# Locating a specified mean nearest-neighbour distance among crystals that contain nitrogen

Among 11 crystals that contain nitrogen, one with a mean nearest-neighbour distance of 2.2937 Å, within 0.0200 Å, is sought. Calculations use PBE+D3(BJ) in CP2K 2026.2, one candidate per run. Known mean atomic mass for all candidates:

```
candidate        mean atomic mass (u)
Zn3SbN (Pm-3m)                  66.38
LiSnNO (Pca2_1)                 38.91
AlGaSbN (Pmm2)                  58.12
B4PN3 (P-43m)                   14.53
Sn3N4 (P6_3/m)                  58.88
GaInSbN (P3m1)                  80.08
Sn2NClF4 (Pmmm)                 45.36
GaIn2N3 (I-4m2)                 56.90
AlB3N4 (Imm2)                   14.43
Ge2N2O (Imm2)                   37.85
AlGaIn2N4 (I-4)                 47.80
```

Among crystals that contain nitrogen, mean atomic mass and mean nearest-neighbour distance mostly rise together in earlier results: a higher mean atomic mass goes with a larger mean nearest-neighbour distance. The search uses this.

Starting with AlGaSbN, the calculated mean nearest-neighbour distance is 2.1358 Å.

The last value is too low. Moving to a higher mean atomic mass, the next candidate is Zn3SbN, with 66.38 u. It gives 2.3062 Å.

The target of 2.2937 Å is met by this crystal, and the search stops here.